Target: a mean nearest-neighbour distance of 2.4587 Å, within 0.0070 Å. Candidates: 12 crystals of space group P4mm that contain copper. Each is calculated in turn with PET-OMat-S in UPET. Candidates and their known mean atomic mass:

```
candidate    mean atomic mass (u)
HfTiCu3                        83
NbAlNiCu                       61
Al2Ni2CuPt                     72
Mn2Cu2AsP                      57
Co2NiCu4Pt                     78
NbCuRhRu                       90
TiCoCu2                        58
Ti2CuRh                        66
Al3CuPtRh                      74
Mn3ZnAl5Cu3                    46
AlCoCu2                        53
FeCu2WSb2                     102
```

Among crystals of space group P4mm that contain copper, those with a higher mean atomic mass mostly have a larger mean nearest-neighbour distance. The search uses this. Starting with HfTiCu3 gives a mean nearest-neighbour distance of 2.6336 Å. This is too high. The next candidate is AlCoCu2, whose mean atomic mass is lower, at 53 u. It gives 2.4541 Å. This is the crystal searched for. The search ends.